The task is to find the biaxial strain in the (001) plane giving ZnCd3Te4 (Cm) an in-plane stress of -1.78 GPa, to within 0.20 GPa. Runs are done with PBEsol in VASP. The available settings are limited to -3, -1.5, +1.5 and +3 %.

Run 1 at +1.5 % gives 0.85 GPa. The value so far is too high. Since more stretching needs more tensile stress, the next run used -3 %, which gave -1.88 GPa.

The target, -1.78 GPa, is met within tolerance. Search complete. By interpolation, the value would be exactly -1.78 GPa at about -2.84 %.